**Matching a target maximum gap near the Fermi level across point defects in crystals that contain indium**

Among 8 point defects in crystals that contain indium, we look for one with a maximum gap near the Fermi level of 1.6 eV within 0.1 eV. HSE06 calculations in the unnamed code handle one candidate after the other.

Earlier calculations supply these values of the distance to the site's neighbours for the candidates:

| candidate | crystal structure | defect | mean distance to neighbours (Å) |
|---|---|---|---|
| Mg2InSbN4 | Pmn2_1 | Ga-doped, cell of 64 atoms | 1.981 |
| InCuTe2 | I-42d | Ag-doped, cell of 32 atoms | 2.771 |
| In2S3 | R-3c | Si-doped, cell of 30 atoms | 2.409 |
| InBiO3 | R3c | Ga-doped, cell of 40 atoms | 2.058 |
| In2Si2O7 | C2/m | Zn-doped, cell of 33 atoms | 2.151 |
| In3AgP2Te2 | P-4m2 | Ge-doped, cell of 32 atoms | 2.601 |
| CuInS2 | I-42d | 10% Ga | 2.311 |
| In4CuAg3Te8 | P-4 | Bi-doped, cell of 32 atoms | 2.832 |

This trend holds for point defects in crystals that contain indium in earlier results: as the distance to the site's neighbours gets larger, the maximum gap near the Fermi level mostly gets smaller. It guides which candidate comes next. We start with Zn-doped In2Si2O7, whose maximum gap near the Fermi level comes out as 3.5 eV. To bring the value down, the next candidate is Ge-doped In3AgP2Te2, with a larger distance to the site's neighbours of 2.601 Å. It gives 0.6 eV. The last two results, joined by a straight line, point to a distance to the site's neighbours of about 2.446 Å. Of the candidates left, Si-doped In2S3 lies closest with 2.409 Å. It gives 1.0 eV. Since the value is too low, we move to a smaller distance to the site's neighbours and calculate CuInS2 with 10% Ga (2.311 Å), which yields 1.4 eV. The results so far and the search rule suggest that the wanted crystal should have a distance to the site's neighbours between 2.151 Å and 2.311 Å. No untried candidate falls in this range, so the search stops here. Across four runs, the closest value is 1.4 eV, for CuInS2 with 10% Ga.